HfSeS (single layer): the share of Hf replaced by Re required for a given mean nearest-neighbour distance

It was to be found at which share of Hf replaced by Re the mean nearest-neighbour distance of HfSeS (single layer) comes to 2.457 Å, within 0.006 Å. For this, calculations were run with MACE-MPA-0 in MACE. Only 0, 33.3, 66.7 and 100 % are available as settings for these runs.

A first run was made at 66.7 % and gave 2.471 Å. Too high a value was obtained, and one run does not show which way to go. A second run at 33.3 % gave 2.505 Å. The last step went the wrong way, so 100 %, on the other side, was run next. It gave 2.439 Å. No setting was found that meets the tolerance. The target of 2.457 Å lies between the results for the neighbouring settings 66.7 % and 100 %, but neither is close enough. The closest is 66.7 %, with 2.471 Å. A straight line between the two results reaches the target at about 81 %.